### Search over pressure for a wanted lattice parameter a of TaMoTe2S2 (P3m1)

Sought: the pressure at which TaMoTe2S2 (P3m1) has a lattice parameter a of 3.374 Å, within 0.003 Å. Calculations with PBE+D3(BJ) in VASP 6.6.1. The available settings are limited to 0, 1, 2 and 3 GPa.

At 0 GPa: 3.394 Å. It is known that pressure usually shortens the lattice parameters. With the value too high, this favours 2 GPa, which gives 3.367 Å. Since the target falls between the runs at 0 GPa and 2 GPa, 1 GPa is next. It gives 3.380 Å. Between 1 GPa and 2 GPa the result passes 3.374 Å, but neither setting is close enough. Best available: 1 GPa, 3.380 Å. Estimated crossing by linear interpolation: about 1.5 GPa.